The question is which of 12 crystals that contain strontium has a Young's modulus of 114.47 GPa, within 9.00 GPa. The Young's modulus is calculated with r2SCAN+rVV10 in the unnamed plane-wave code, for one candidate at a time.

The table below lists the formation energy of each candidate. These values come from earlier calculations.

```
candidate	structure	formation energy (eV/atom)
Sr2SiN2Cl2	C2/m	-1.66
Ba3SrSi8	R32	-0.46
SrHfAl2O6	P4/mmm	-3.28
SrCaZr2O6	Cmmm	-3.60
SrSb2O6	P-31m	-2.14
Sr2HfGeO6	Fm-3m	-3.16
Sr2ZrTiO6	P4/mmm	-3.55
Sr4TaNbAl2O12	I4/mmm	-3.34
Sr2HfPbO6	Fm-3m	-2.79
SrBi2O6	P-31m	-1.55
BaSr3Si8	R32	-0.45
SrTiO3	cubic perovskite	-3.53
```

Among crystals that contain strontium, the formation energy and the Young's modulus mostly move in opposite directions. So a higher formation energy points to a lower Young's modulus. This guides the next choice.

1. The search begins with Sr2ZrTiO6, which gives 274.30 GPa.
2. The result is too high. The next candidate is Sr2SiN2Cl2, with a higher formation energy of −1.66 eV/atom. It gives 45.09 GPa.
3. A straight line through the last two results puts the target at a formation energy of about −2.23 eV/atom. Of the candidates left, SrSb2O6 comes nearest, at −2.14 eV/atom. It gives 133.05 GPa.

The search ended without a match. From the results so far and the search rule, the wanted crystal should have a formation energy between −2.14 eV/atom and −1.66 eV/atom. None of the untried candidates lies in that range. The closest result was that of SrSb2O6, with 133.05 GPa.